The task is to find the pressure at which the density of HfNiSn (half-Heusler) reaches 11.511 g/cm³, within 0.040 g/cm³. Calculations with PBEsol in GPAW answer it. Only 0, 4, 8 and 12 GPa can be used. Other settings are not available for runs.

The search starts at 8 GPa. The result is 11.287 g/cm³. The value so far is too low. It is known that pressure raises the density. The next setting is therefore 12 GPa. It gives 11.536 g/cm³. The run at 12 GPa gives 11.536 g/cm³. That meets the target of 11.511 g/cm³. The search took two runs. Interpolation between the runs puts exactly 11.511 g/cm³ at about 11.60 GPa.